### Screening of crystals that contain tin by volume per atom

To identify which of 9 crystals that contain tin had a volume per atom of 8.6 Å³ within 0.7 Å³, the candidates were calculated individually with PBEsol in VASP.

The candidates are listed below together with their mean atomic mass, which was known in advance.

| candidate | structure | mean atomic mass (u) |
|---|---|---|
| SnPb2TeS2 | Imm2 | 120.80 |
| Cs2GeSnCl6 | P4/mmm | 66.99 |
| BaSrHfSnO6 | I-4 | 61.81 |
| Mg3Sn2O5 | I4/mmm | 39.03 |
| BaSn2PbO6 | Fm-3m | 67.79 |
| Si3SnO8 | P2/m | 27.58 |
| PbSnS2 | Fd-3m | 97.51 |
| ZrNbSnPbO6 | Imm2 | 60.60 |
| TiSi2SnO8 | I-4m2 | 29.23 |

Earlier work on crystals that contain tin had shown a general tendency for a higher mean atomic mass to accompany a larger volume per atom, and the search followed this tendency.

The first calculation, for Cs2GeSnCl6, yielded 31.0 Å³.

As the value exceeded the target, the next candidate was TiSi2SnO8, whose mean atomic mass was lower at 29.23 u. The result was 10.2 Å³.

The value lay above the target, so the search moved to a lower mean atomic mass. For Si3SnO8, with 27.58 u, the calculation gave 8.9 Å³.

With this result the search was complete, as the crystal met the target.